Our question is at what pressure the mean nearest-neighbour distance of WSnO5 (I4mm) reaches 1.8108 Å, allowing a tolerance of 0.0020 Å. To answer it, we run calculations with PBEsol in VASP. Only 0, 5, 10, 15 and 20 GPa are available as settings for the runs, and any answer must be chosen from among them.

We begin with a first run at 0 GPa, which gives 1.8599 Å.

Since the result so far is too high and since pressure usually brings the atoms closer together, the sensible next step is 5 GPa. Running it gives 1.8433 Å.

Using a straight line through the last two points, we estimate that the target lies at about 14.8 GPa. The run at 15 GPa, the nearest available setting, yields 1.8175 Å.

The value moved toward the target without reaching it, so we take a further step to 20 GPa. The result is 1.8112 Å.

The result lies within the tolerance, which means the search is finished. Reaching 1.8108 Å took four runs.